This search looked among 14 crystals that contain arsenic for one with a Young's modulus of 75.70 GPa, within 2.00 GPa. Candidates were calculated one after another using MACE-MPA-0 in MACE 0.3.16.

Earlier calculations had already given the mean nearest-neighbour distance for every candidate, as shown in the following table.

| candidate | structure | mean nearest-neighbour distance (Å) |
|---|---|---|
| In4SbAs2P | Pm | 2.66 |
| Li9SbAs2 | Immm | 2.68 |
| ScGaInAs3 | I4mm | 2.67 |
| AlGaBAs3 | C222_1 | 2.26 |
| AlGa2InAs2N2 | Pc | 2.11 |
| Li2AlAuAs2 | R3m | 2.53 |
| Al2SbAs | Pmn2_1 | 2.52 |
| BaCo2AsPO8 | R3 | 1.81 |
| Na4ZnAsP | R3m | 2.65 |
| Al2GaIn3As4P2 | C2 | 2.50 |
| Ga4SbAs3 | P-43m | 2.52 |
| BAsO4 | I-4 | 1.52 |
| In4As3N | P-43m | 2.40 |
| Al2AsP | P-4m2 | 2.41 |

In earlier results for crystals that contain arsenic, those with a larger mean nearest-neighbour distance mostly had a lower Young's modulus, and this trend guided the search.

The first candidate was In4SbAs2P, with a Young's modulus of 51.70 GPa. Since the value was too low, AlGaBAs3 was calculated next, as its mean nearest-neighbour distance of 2.26 Å was smaller. The result was 95.22 GPa. A linear estimate from the last two results placed the target near a mean nearest-neighbour distance of 2.44 Å. The closest remaining candidate was Al2AsP, at 2.41 Å, which gave 106.79 GPa. Against expectation from the mean nearest-neighbour distance, the result for Al2AsP moved away from the target. The search continued with other candidates. To bring the value down, a larger mean nearest-neighbour distance was needed. Li2AlAuAs2, with a mean nearest-neighbour distance of 2.53 Å, came next and gave 56.44 GPa. From the last two results, a straight line pointed to a mean nearest-neighbour distance of about 2.48 Å. The remaining crystal closest to this was Al2GaIn3As4P2, with 2.50 Å. Its result was 74.32 GPa. The value was within the tolerance, so this crystal was taken as the result of the search.